This record addresses the following question: at which biaxial strain in the (001) plane does the strain normal to the plane of Ge3SnO8 (C2/m) reach -0.539 %, within 0.100 %? The answer is determined by calculations with PBE in VASP. The search is restricted to the computed settings, namely -1, -0.5, +0.5 and +1 %.

The run at -0.5 %, the first of the series, gives 0.575 %. As a crystal that is stretched in a plane usually gets thinner across it, and the value obtained so far was too high, the search continued with +0.5 %. The result was -0.561 %. The search therefore ends, having required two runs in total.